This section searches 11 crystals that contain arsenic for a density of 4.913 g/cm³, within 0.100 g/cm³. Calculations are done individually with the unnamed code, using PBEsol. For all candidates the mean atomic mass is available in advance:

```
candidate	structure	mean atomic mass (u)
B3As2N	Cmc2_1	33
Sr2TiTaNi2As4	C222	82
GaB2As3	P3m1	53
Ga2SbAsP2	Imm2	66
In6Sb2As3P	Cm	99
Ca4As2O	I4/mmm	47
ZrAs	P6_3/mmc	83
Al4SbAs2P	R3m	51
TaNbAs2O10	Pm	42
Ca3Ag3As2P	P-6	69
Ga2In2SbAs3	Pm	89
```

For crystals that contain arsenic, earlier results indicate that a higher mean atomic mass mostly goes with a higher density. The next candidate is chosen on this basis.

The search starts with In6Sb2As3P, which gives 6.751 g/cm³. Too high. Moving to a lower mean atomic mass, the next run is Ga2SbAsP2 (mean atomic mass 66 u), with a result of 4.936 g/cm³. With this result the target of 4.913 g/cm³ is met. This is the crystal sought.